# Pressure needed for a given density in MgO (rock salt)

Runs with PBE+D3(BJ) in VASP 6.6.1 are used to find the pressure at which MgO (rock salt) reaches a density of 3.70 g/cm³. A deviation of up to 0.01 g/cm³ is accepted. We can run at 0, 3, 6 and 9 GPa. No other settings are possible.

At 0 GPa, the first run yields 3.62 g/cm³. So far the result is too low. Since pressure raises the density, the next run uses 6 GPa. The result is 3.74 g/cm³. A straight line through the last two runs reaches the target at about 4.0 GPa. The nearest available setting is 3 GPa. It gives 3.68 g/cm³. The search ends without a match. Settings 3 GPa and 6 GPa are neighbours, and 3.70 g/cm³ falls between their results. Neither lies within the tolerance. Closest is 3 GPa, which gives 3.68 g/cm³. Interpolating between the two results gives about 4.0 GPa.